Out of 12 films with (110) faces, we want the one with an ionisation energy of 6.84 eV within 0.20 eV. The ionisation energy comes from PBEsol calculations in the unnamed plane-wave code, done candidate by candidate. Earlier calculations give the band gap for each candidate, as listed below.

| candidate | crystal structure | film | band gap (eV) |
|---|---|---|---|
| BSbO4(110) | I4_1/amd | 8.9 Å | 1.5 |
| Ba3ZnN2O(110) | P4/mmm | 5.7 Å | 0.7 |
| SrCaF4(110) | – | 8 Å, Ca at the surface | 5.7 |
| Ti3Pb2O8(110) | C2/m | 16.0 Å | 1.9 |
| YSc3InN5(110) | I4mm | 4.6 Å | 0.8 |
| MgHgTe2(110) | I-42d | 6.8 Å | 1.5 |
| Ba2YNbO6(110) | Fm-3m | 11.9 Å | 2.6 |
| SrCaSbI(110) | P4/mmm | 13.2 Å | 0.3 |
| K2O(110) | antifluorite | 4.5 Å | 1.0 |
| Ca2Ti2MnO8(110) | C2/m | 15.6 Å | 1.7 |
| Mg2SbN3(110) | Cmc2_1 | 15.4 Å | 1.2 |
| NaPN2(110) | I-42d | 8.8 Å | 2.9 |

To pick candidates we lean on earlier results for films with (110) faces: those with a larger band gap mostly have a higher ionisation energy.

1. We start with Ba2YNbO6(110), which gives 5.26 eV.
2. Too low. The next candidate is NaPN2(110), with a larger band gap of 2.9 eV, and it gives 5.24 eV.
3. This goes against our rule of thumb: NaPN2(110) took us away from the target. So the band gap is only a rough guide, and the search goes on. Since we fell short, we look for a larger band gap. SrCaF4(110), at 5.7 eV, gives 6.89 eV.

That is within the tolerance, so this is the crystal we were looking for.